I wanted to find, among 11 crystals that contain tantalum, one with a mean nearest-neighbour distance of 2.1451 Å give or take 0.0200 Å. Each candidate was calculated in turn with r2SCAN in VASP 6.6.1.

For each candidate I already had the mean atomic mass, shown in this table.

\begin{tabular}{lrr}
\hline
candidate & structure & mean atomic mass (u) \\
\hline
Ta2Co9W & R3m & 89.7 \\
TaTe4 & P4/mcc & 138.3 \\
Ta4NbCr3C4 & Pm & 85.1 \\
TaVRu2 & P4/mmm & 108.5 \\
TaSi4C5 & P3m1 & 35.3 \\
TaVN2 & P-6 & 65.0 \\
LaTaSn2O6 & R-3 & 65.3 \\
ZrTaN & P4/nmm & 95.4 \\
Ta2NbC3 & P-6m2 & 81.8 \\
Ba2TaPO6 & P4/mmm & 58.3 \\
TiTaAl3Co3 & Pmm2 & 60.8 \\
\hline
\end{tabular}

Earlier results for crystals that contain tantalum suggest that the mean nearest-neighbour distance is mostly larger when the mean atomic mass is higher. That guided my choice.

The first candidate is TiTaAl3Co3, and its mean nearest-neighbour distance comes out as 2.5664 Å. This is too high, so a crystal with a lower mean atomic mass is next: TaSi4C5, with 35.3 u. It gives 1.9118 Å. To bring the value up, Ba2TaPO6 is chosen for its higher mean atomic mass (58.3 u). Result: 2.1585 Å. So Ba2TaPO6, at 2.1585 Å, meets the target of 2.1451 Å after three runs.